Finding the pressure at which ZrAl3 (I4/mmm) reaches a chosen lattice parameter c

For ZrAl3 (I4/mmm), the question is what pressure gives a lattice parameter c of 16.929 Å, within 0.020 Å. Runs at different settings were calculated in VASP with r2SCAN. Only a fixed set of settings is available for the runs, namely 0, 2, 4, 6 and 8 GPa.

The value at 0 GPa, the first setting tried, is 17.222 Å.

The current result is too high. From physics it is known that pressure usually shortens the lattice parameters. Following this, the next run used 4 GPa and gave 17.011 Å.

Following a straight line through the last two points, the target should be reached at about 5.6 GPa. At 6 GPa, the closest setting available, the result is 16.918 Å.

The run at 6 GPa gives 16.918 Å, which is close enough to 16.929 Å. This took three runs.